The task is to find, among 12 films with (10-10) faces, a crystal with a maximum atomic spin moment of 1.38 μB, within 0.10 μB. We calculate the maximum atomic spin moment for one candidate after another, with PBEsol in VASP 6.6.1. Before starting, it helps to recall the mean nearest-neighbour distance of the candidates, known from earlier calculations:

| candidate | crystal structure | film | mean nearest-neighbour distance (Å) |
|---|---|---|---|
| MnBi(10-10) | NiAs type | 14.6 Å | 2.7782 |
| AlCo(10-10) | R-3m | 3.9 Å | 2.3394 |
| FeSb(10-10) | NiAs type | 13.7 Å | 2.5109 |
| FePd(10-10) | NiAs type | 6.9 Å | 2.5437 |
| CoCuSn2(10-10) | P-3m1 | 3.4 Å | 2.5044 |
| Mn3FeTe4(10-10) | P-3m1 | 10.6 Å | 2.6338 |
| CoPt(10-10) | R-3m | 6.2 Å | 2.4704 |
| CrFeSb2(10-10) | P-3m1 | 6.8 Å | 2.5408 |
| CoCu(10-10) | P-3m1 | 8.6 Å | 2.4146 |
| Mg4NiO5(10-10) | – | 14 Å, Ni at the surface | 1.9214 |
| Al2CoNiCu2(10-10) | – | 7 Å, Co at the surface | 2.4143 |
| NbFe2(10-10) | P6_3/mmc | 8.1 Å | 2.4322 |

To choose among the candidates, we use a trend seen in earlier results for films with (10-10) faces: those with a larger mean nearest-neighbour distance mostly show a larger maximum atomic spin moment.

Our starting candidate is FePd(10-10). Its maximum atomic spin moment turns out to be 3.01 μB. That lies above the target, so we look for a smaller mean nearest-neighbour distance. The choice is AlCo(10-10), whose mean nearest-neighbour distance is 2.3394 Å, and the result is 1.30 μB. Since this falls within the tolerance, this crystal is the answer, found after two runs.